The task is to determine the pressure that brings the band gap of Cs2AgBiBr6 (Fm-3m) to 1.42 eV ± 0.04 eV, by calculations with PBE in the unnamed plane-wave code. The accessible settings are limited to -2, -1, 0, 0.3, 0.7, 1.5, 3, 5, 7.5 and 10 GPa.

The first run, at -2 GPa, gives 1.58 eV. A value too high at the extreme setting leaves settings on one side only. Of these, 1.5 GPa comes next. Its result is 1.22 eV. The last two runs, joined by a straight line, meet the target near -0.44 GPa. Of the available settings, 0 GPa is closest. It gives 1.33 eV. By a linear estimate from the two most recent runs, the target lies at about -1.23 GPa. At -1 GPa, the nearest available setting, the result is 1.42 eV. The target was 1.42 eV. This result is within the tolerance, so no further run is needed.

The following table summarises each run in turn, from first to last.

```
pressure (GPa)	band gap (eV)
-2	1.58
1.5	1.22
0	1.33
-1	1.42
```